Which of these 14 crystals of space group Imm2 has a volume per atom of 31.318 Å³, within 0.800 Å³? To find out, we calculate the volume per atom candidate by candidate, with SCAN in VASP.

For every candidate the mean atomic mass is known in advance, as listed below.

\begin{tabular}{lr}
\hline
candidate & mean atomic mass (u) \\
\hline
AlIn2SbP2 & 73 \\
MgCd2S3 & 58 \\
NiCuRu & 74 \\
TaNbN2 & 75 \\
TaVP2 & 73 \\
In2S3 & 65 \\
NbVP2 & 51 \\
MgCd2Se3 & 81 \\
MgCd2Te3 & 105 \\
AlGaInP3 & 51 \\
In3AsPN & 77 \\
Ge9Sn & 77 \\
AlGaInAs3 & 73 \\
B5SbAs2P2 & 39 \\
\hline
\end{tabular}

In earlier results for crystals of space group Imm2, crystals whose mean atomic mass is higher mostly have a volume per atom that is larger. This gives us a reasonable order in which to try the candidates. We start the search with B5SbAs2P2 and obtain 13.603 Å³. This is too low, so we turn to a crystal with a higher mean atomic mass: MgCd2Te3, whose mean atomic mass is 105 u. It gives 34.298 Å³. This is too high, so we turn to a crystal with a lower mean atomic mass: MgCd2Se3, whose mean atomic mass is 81 u. It gives 27.705 Å³. At this point the search has found no crystal that fits. The wanted mean atomic mass should lie between 81 u and 105 u, as the results and the guiding rule indicate, and no candidate left to try lies in that range. Across three runs, the closest value was 34.298 Å³, for MgCd2Te3.